This search covers 10 crystals of space group C2/m that contain chlorine. The target mean nearest-neighbour distance is 3.3233 Å, within 0.0800 Å. Candidates are calculated one after the other with r2SCAN in VASP. Each candidate's mean atomic mass is already available:

| candidate | mean atomic mass (u) |
|---|---|
| In6Br5Cl | 93.66 |
| MnH4Cl2O2 | 17.99 |
| Tl6Br5Cl | 138.44 |
| Ta2Cl | 132.45 |
| K2BrCl | 48.39 |
| Cs3P2BrCl8 | 58.87 |
| FeH4Cl2O2 | 18.09 |
| CsCrCl3 | 58.25 |
| K5Br2Cl3 | 46.16 |
| CoH4Cl2O2 | 18.43 |

Among crystals of space group C2/m that contain chlorine, a higher mean atomic mass mostly goes with a larger mean nearest-neighbour distance, according to earlier results. We use this to choose the next candidate.

CsCrCl3 is calculated first. The mean nearest-neighbour distance is 2.6446 Å. Too low. So the next candidate has a higher mean atomic mass. This is In6Br5Cl, at 93.66 u. Result: 3.3703 Å. This crystal is the one sought. The search ends.